Searching crystals of four elements for a target mean nearest-neighbour distance

Goal: a mean nearest-neighbour distance of 2.7273 Å ± 0.0300 Å among 12 crystals of four elements. Candidates are calculated one by one (PBEsol, GPAW 26.7.0).

Known mean atomic mass of each candidate:

| candidate | structure | mean atomic mass (u) |
|---|---|---|
| CsNaMnH6 | F-43m | 24.1 |
| Rb2InAgBr6 | Fm-3m | 87.3 |
| GaIn3Te2Se2 | C2 | 103.4 |
| TiCrCN | Pmmm | 31.5 |
| ScTaCd2O6 | P4/mmm | 54.7 |
| SrCaMg2O8 | P-1 | 25.4 |
| ScNbGe2Te8 | Cm | 108.7 |
| Li2Ga2SeS3 | Cm | 41.1 |
| TiTa2VSi4 | Pmm2 | 71.6 |
| Ta2NbCo12W | I4/mmm | 84.1 |
| CaTiSb2S6 | R3 | 52.4 |
| TaNb2Cr3C6 | P-6 | 49.6 |

The choice is guided by earlier results for crystals of four elements: a higher mean atomic mass mostly means a larger mean nearest-neighbour distance.

Start with Ta2NbCo12W: 2.5166 Å.

Too low. Next is GaIn3Te2Se2, whose mean atomic mass is higher (103.4 u). Result: 2.7341 Å.

This matches 2.7273 Å within the tolerance, so this crystal is the one looked for.